For LiNbO3 (R3c), we look for the share of Li replaced by K at which the band gap comes to 3.4 eV within 0.1 eV. All runs use LDA and are done in VASP. The geometries used here come from an earlier relaxation with PBEsol. Runs can be done at 0, 25, 50, 75 and 100 %, but not at any setting in between or beyond.

A first calculation at 50 % yields 2.7 eV. That is too low, and one run does not show which way to go, so a second run is made at 0 %. It gives 3.4 eV. That falls close enough to 3.4 eV, and the search is done.